Using GPAW 26.7.0 with PBEsol, we search for the strain along [100] under uniaxial stress at which Zr2HfTiO8 (Cm) reaches a band gap of 2.856 eV, within 0.005 eV. Calculations are available only at the following settings: -3.6, -2.4, -1.2 and 0 %.

The search begins at 0 %, where the result is 2.894 eV. Since the first run already sat at one end of the range of settings and its value was too high, the remaining candidates all lie on one side of it. Of these, -1.2 % comes next, and it gives 2.866 eV. Since the last step helped but did not go far enough, the next run is at -2.4 %. It gives 2.839 eV. Since -2.4 % and -1.2 % are adjacent settings and their results bracket 2.856 eV without either being close enough, no setting satisfies the target. The best we can do is -1.2 %, which gives 2.866 eV. A straight line through the two results crosses the target near -1.6 %.